**Tuning the mean nearest-neighbour distance of MgF2 (rutile) by biaxial strain in the (001) plane**

The task is to locate the biaxial strain in the (001) plane at which MgF2 (rutile) reaches a mean nearest-neighbour distance of 1.995 Å, with a tolerance of 0.001 Å. Calculations were done with PET-MAD-S 1.6 in UPET 0.3.1. Only the following settings can be checked: -1.5, 0, +1.5 and +3 %.

First, at -1.5 %: 1.949 Å.

The value so far is too low. Since stretching a crystal usually moves its atoms apart, the next run moves to +1.5 %, which gives 1.995 Å.

Result within tolerance: +1.5 %, giving 1.995 Å. Runs made: two runs.